HfNb2VN4 (P2/m): finding the biaxial strain in the (100) plane that gives the wanted strain normal to the plane

Our target is a strain normal to the plane of 0.8 % for HfNb2VN4 (P2/m), within 0.2 %. We vary the biaxial strain in the (100) plane and calculate each setting with PBE in CP2K. At present the workflow accepts just the settings -1.6, -0.8, +0.8 and +1.6 %.

The first run, at −1.6 %, gives 1.8 %.

The result so far is too high. Since a crystal that is stretched in a plane usually gets thinner across it, the search moves to −0.8 %, which gives 0.9 %.

The run at −0.8 % gives 0.9 % and meets the target of 0.8 %. The search takes two runs.